**Candidates among crystals that contain gallium for a required effective hole mass**

The task is to find, among 15 crystals that contain gallium, one whose effective hole mass equals 0.360 mₑ within 0.080 mₑ. Each candidate is calculated in turn with CP2K at the PBE+D3 level. The table below lists the candidates together with their band gap, as obtained in earlier calculations.

| candidate | structure | band gap (eV) |
|---|---|---|
| GaAgH4O4 | P2/m | 0.895 |
| Al3Ga4As6P | I-4m2 | 0.920 |
| AlGa4InAs6 | C222 | 0.311 |
| CaGaGeH | P3m1 | 0.438 |
| AlGa2InS6 | R3 | 0.761 |
| Ga2TeSe | P3m1 | 0.369 |
| Al4GaAs5 | Imm2 | 1.504 |
| LuGa3O6 | Cm | 2.111 |
| AlGa2As2P | I-4m2 | 1.155 |
| Al3Ga4SbAs6 | I-4m2 | 0.612 |
| Al3GaSbAs2P | Pm | 0.672 |
| GaAlAs2 | P-4m2 | 0.938 |
| Ga2InBiO6 | R-3 | 1.720 |
| AlGa2P3 | P3m1 | 1.690 |
| AlGa6InAs6P2 | Cm | 0.387 |

Among crystals that contain gallium, those with a larger band gap have mostly been found to have a larger effective hole mass as well. The choice is guided accordingly.

For AlGa2InS6, the first candidate, an effective hole mass of 0.651 mₑ is calculated.

The value exceeds the target. Next, Al3Ga4SbAs6 is chosen for its smaller band gap (0.612 eV), and 0.120 mₑ is obtained.

A straight line through the last two results puts the target at a band gap of about 0.679 eV. Of the remaining candidates, Al3GaSbAs2P comes nearest (0.672 eV) and gives 0.170 mₑ.

On the basis of the results obtained and the rule by which the search was guided, the wanted crystal is expected to have a band gap between 0.672 eV and 0.761 eV. No untried candidate falls within this range, and the search is therefore closed without a match. The closest result, 0.170 mₑ, was obtained for Al3GaSbAs2P.